The question is at which strain along [1-100] under uniaxial stress the minimum direct gap of ZnSnO3 (R3c) reaches 4.033 eV, within 0.010 eV. Calculations with DSH in VASP answer it. Relaxation of the structures was done separately, with HSE06. Each run must use one of the settings 0, +1.2, +2.4 and +3.6 %.

The search starts at +3.6 %. The value there is 3.864 eV.

The opening run used the extreme setting at one end. Its value lay below the target. The remaining candidates all lie on one side of it. Of these, +1.2 % comes next. It yields 4.032 eV.

The tolerance is met. The search is complete after two runs.